# Locating a crystal with a set minimum direct gap among crystals of space group R-3m

Which of 10 crystals of space group R-3m has a minimum direct gap of 2.62 eV, within 0.09 eV? Candidates are run in turn with LDA in SIESTA 5.4.2. All structures were first relaxed with PBEsol and then used as input.

Values of mean atomic mass, available for all candidates, are given in the following table.

<table>
<tr><th>candidate</th><th>mean atomic mass (u)</th></tr>
<tr><td>SiC4</td><td>15.23</td></tr>
<tr><td>YSc2In2N5</td><td>47.85</td></tr>
<tr><td>GeC</td><td>42.32</td></tr>
<tr><td>GaInN2</td><td>53.14</td></tr>
<tr><td>Pb5SeS4</td><td>124.32</td></tr>
<tr><td>SiGe3</td><td>61.49</td></tr>
<tr><td>Y4GaN5</td><td>49.54</td></tr>
<tr><td>YSc2Ga2N5</td><td>38.83</td></tr>
<tr><td>InBN2</td><td>38.41</td></tr>
<tr><td>TiSnO4</td><td>38.43</td></tr>
</table>

Earlier results for crystals of space group R-3m show that those with a higher mean atomic mass mostly have a smaller minimum direct gap. This guides the choice of candidates. SiGe3 is calculated first and gives 0.17 eV. Below target. The next candidate, SiC4, has a lower mean atomic mass of 15.23 u and returns 2.87 eV. Above target. The next candidate, InBN2, has a higher mean atomic mass of 38.41 u and returns 0.60 eV. Search closed without a match. From the results so far and the rule guiding the search, the wanted crystal should have a mean atomic mass between 15.23 u and 38.41 u, yet none of the untried candidates falls in that range. The closest result was that of SiC4, at 2.87 eV.